The question is which biaxial strain in the (001) plane brings the band gap of NaMgSb (P4/nmm) to 2.223 eV, within 0.010 eV. Calculations with PBE0@PBE in GPAW 26.7.0 answer it. These calculations start from structures relaxed with PBE. Runs are possible only at -3.6, -2.4, -1.2 and 0 %.

At 0 %, the first result is 2.254 eV. The first setting lay at the edge of the range. The resulting value was too high. The search could only continue in one direction. It continued with -1.2 %. The value there is 2.206 eV. The search ends without a match. The target of 2.223 eV lies between the results for -1.2 % and 0 %. Both results fall outside the tolerance. -1.2 % comes closest, with 2.206 eV. Linear interpolation puts the target at about -0.8 %.